I look among 10 crystals of space group P3m1 that contain tin for one with a mean nearest-neighbour distance of 2.4975 Å, to within 0.0400 Å. Each candidate is calculated in turn with MACE-MPA-0 in MACE.

I already have the mean atomic mass for each of them:

```
candidate    mean atomic mass (u)
SiSn3O8                      42.7
Ti2SnCN2                     42.4
Zn5SnSe3S3                   64.9
Si4SnC5                      29.1
Zn2Cd3SnO6                   56.9
Ge7Sn2Pb3                   114.0
Cu3Au3Sn5Bi                 132.0
Ge3SnO8                      38.7
AgAuPd2Sn2                  125.9
SiGe2Sn                      73.0
```

Earlier results for crystals of space group P3m1 that contain tin show that those with a higher mean atomic mass mostly have a larger mean nearest-neighbour distance. I use this to choose the next candidate.

The first crystal I calculate is AgAuPd2Sn2, with a mean nearest-neighbour distance of 2.8269 Å. Above target, so I go to SiGe2Sn, with a lower mean atomic mass of 73.0 u, and get 2.4822 Å. It matches 2.4975 Å within the tolerance, so this is the crystal I wanted.